In this section I look for the biaxial strain in the (001) plane that brings the band gap of GeSnO2 (P4/nmm) to 1.57 eV, within 0.02 eV, with calculations done in VASP 6.6.1 at the mBJ level. The crystal structures used here had already been relaxed with rVV10 before these calculations were carried out. Only the settings -1.5, -0.75, 0, +0.75 and +1.5 % were available for the runs.

The search begins at 0 %, where the result is 1.43 eV.

Since the value is too low and a single run cannot tell which direction to move in, a second run at −0.75 % was needed, and it gives 1.33 eV.

According to a straight line through the last two points, the target lies at about +1.05 %. The nearest setting that can be used is +0.75 %, which gives 1.52 eV.

Since the last change moved the value the right way but not far enough, I went further to +1.5 %, where the result is 1.61 eV.

Neither +0.75 % nor +1.5 % meets the tolerance, although the target of 1.57 eV lies between their results and the two settings are neighbours. The closest result is 1.61 eV, from +1.5 %. Drawing a straight line between both results gives about +1.17 % for the target.